Finding the share of Rb replaced by Cs that gives RbI (rock salt) a target transverse speed of sound

The question is which share of Rb replaced by Cs brings the transverse speed of sound of RbI (rock salt) to 1.17 km/s within 0.01 km/s. I calculate this with PET-OMAD-S in UPET 0.3.1. The available settings are 0, 25, 50, 75 and 100 %, and I have no runs between them.

My first run is at 50 % and yields 1.08 km/s.

That is too low, and from one run I cannot tell which way to go, so I make a second run at 100 %. It gives 0.98 km/s.

A linear estimate gives about 5 %. The nearest setting to that is 0 %, where the result is 1.17 km/s.

It meets the target of 1.17 km/s within the tolerance, so I made no further runs.